### Selection of a crystal with a target degree of spin polarisation near the Fermi level from crystals that contain niobium

A degree of spin polarisation near the Fermi level of 21 %, within 4 %, is the target of this search among 12 crystals that contain niobium. For each candidate, the degree of spin polarisation near the Fermi level is obtained from a separate r2SCAN calculation in the unnamed plane-wave code. These calculations were performed on structures that had already been relaxed at the PBEsol level. The following table gives the known mean atomic mass of every candidate.

| candidate | structure | mean atomic mass (u) |
|---|---|---|
| NbVO4 | Cmmm | 34.6 |
| NbCoCu | Imma | 71.8 |
| NbCrN2 | R-3m | 43.2 |
| NbMnGe2 | P2_1 | 73.3 |
| TiNbO4 | P-4m2 | 34.1 |
| ErNbO4 | I-4m2 | 54.0 |
| NbMnSn2 | P2_1 | 96.3 |
| Nb3CrN4 | C2/m | 48.3 |
| ErNbMo2 | P2/m | 113.0 |
| Nb4CrN5 | I4/mmm | 49.4 |
| NbMnSi2 | P2_1 | 51.0 |
| NbMnB | Fmmm | 52.9 |

In earlier results for crystals that contain niobium, the degree of spin polarisation near the Fermi level is mostly lower when the mean atomic mass is higher. The selection of candidates is based on this.

1. The first candidate is NbCoCu, for which a degree of spin polarisation near the Fermi level of 5 % is obtained.
2. A lower mean atomic mass is sought in the next candidate because the last result lies below the target. This leads to NbMnB, with 52.9 u, which gives 8 %.
3. The last result falls short of the target. A candidate with a lower mean atomic mass is therefore calculated: NbCrN2 (43.2 u), which yields 32 %.
4. A linear estimate from the last two results places the target near a mean atomic mass of 47.6 u. The closest remaining candidate is Nb3CrN4, at 48.3 u, which yields 11 %.

The search was ended at this stage. According to the guiding rule and the values computed so far, a mean atomic mass between 43.2 u and 48.3 u would be required. None of the untried candidates has a mean atomic mass in that range. The closest value, 11 %, was obtained for Nb3CrN4.